What biaxial strain in the (0001) plane gives Al3Ga5Se8 (P3m1) the band gap we want?

We want the biaxial strain in the (0001) plane at which Al3Ga5Se8 (P3m1) has a band gap of 1.08 eV, to within 0.02 eV, and we find it with PBE+D3(BJ) calculations in the unnamed plane-wave code. Only -2, -1, 0, +1 and +2 % are available as settings for the runs.

The first run, at +1 %, gives 0.95 eV. Since the result falls short and one run says nothing about the direction, we try 0 %, which gives 1.02 eV. On a straight line through the last two points, the target sits at about -0.9 %. The closest setting available is -1 %, with a result of 1.09 eV. This meets the target of 1.08 eV within the tolerance, so no further runs are needed. In all, the search took three runs.

The table below lists every run described above, in the order in which they were made.

| strain (%) | band gap (eV) |
|---|---|
| 1 | 0.95 |
| 0 | 1.02 |
| -1 | 1.09 |